Which of 10 point defects in crystals that contain arsenic has a defect formation energy of 1.125 eV, within 0.100 eV? Defect formation energy is calculated one candidate at a time with SevenNet-l3i5+D3(BJ) in SevenNet.

The table gives the maximum shift of a host atom of each candidate, taken from earlier calculations.

| candidate | crystal structure | defect | max. shift of a host atom (Å) |
|---|---|---|---|
| GaInSbAs | R3m | Ga-on-Sb antisite, cell of 28 atoms | 0.19 |
| Al2SbAs | R3m | As vacancy, cell of 27 atoms | 1.50 |
| GaAlAs2 | R3m | As vacancy (next to 3 Al and 1 Ga), cell of 27 atoms | 0.62 |
| Ga6As5P | P3m1 | P-on-As antisite (site 1 of 5), cell of 36 atoms | 0.09 |
| Ga3SbAs2 | Imm2 | Sb-on-As antisite, cell of 30 atoms | 0.13 |
| Al4GaAs2P3 | R3m | P-on-As antisite (next to 1 Al and 3 Ga), cell of 30 atoms | 0.09 |
| Al2Ga2SbAs3 | R3m | As vacancy (next to 4 Al), cell of 31 atoms | 0.72 |
| InAs | zinc blende | In vacancy, cell of 31 atoms | 0.38 |
| Al7GaAs4P4 | Pmm2 | P vacancy (next to 3 Al and 1 Ga), cell of 31 atoms | 0.47 |
| As2Se3 | C2/m | Se vacancy (site 1 of 3), cell of 29 atoms | 0.50 |

For point defects in crystals that contain arsenic, earlier results link a larger maximum shift of a host atom mostly to a higher defect formation energy, which guides the next choice.

1. The As vacancy in Al2Ga2SbAs3 first: 3.484 eV.
2. To bring the result down, the P-on-As antisite in Ga6As5P was tried, having a smaller maximum shift of a host atom of 0.09 Å. It gives -0.184 eV.
3. By a straight line through the last two points, the target lies near 0.31 Å in maximum shift of a host atom. The In vacancy in InAs (0.38 Å) is nearest and gives 1.180 eV.

It is within tolerance, so this is the crystal sought.